Goal: find, among 13 crystals that contain indium, a crystal with an effective hole mass of 3.3 mₑ, within 0.1 mₑ. We run PBE in Quantum ESPRESSO 7.5 on one candidate at a time. From earlier calculations we already know the minimum direct gap for every candidate. The table lists them.

| candidate | minimum direct gap (eV) |
|---|---|
| Al2GaIn2N5 (R3m) | 0.76 |
| YSc3InN5 (R3m) | 1.36 |
| Y6GaInN8 (C2/m) | 0.96 |
| Sc5InN6 (R32) | 1.98 |
| GaIn2P3 (Cc) | 0.78 |
| YIn4N5 (I4/m) | 0.69 |
| CaIn2Se4 (I-42m) | 1.13 |
| Lu2InN3 (Immm) | 1.63 |
| Sc8AlInN10 (P-1) | 1.12 |
| LaSc2In2N5 (R3m) | 1.31 |
| ScAlIn2O6 (Cm) | 2.17 |
| AlInS3 (R3c) | 1.49 |
| ScInBi2O6 (R3) | 3.19 |

In crystals that contain indium, the trend from earlier results is that the effective hole mass is mostly larger where the minimum direct gap is larger. We'll let that guide the choice.

First up is GaIn2P3: 0.2 mₑ. Too low. Next is ScAlIn2O6, whose minimum direct gap is larger at 2.17 eV, and it gives 3.3 mₑ. That's within the tolerance of the target, so we have found our crystal.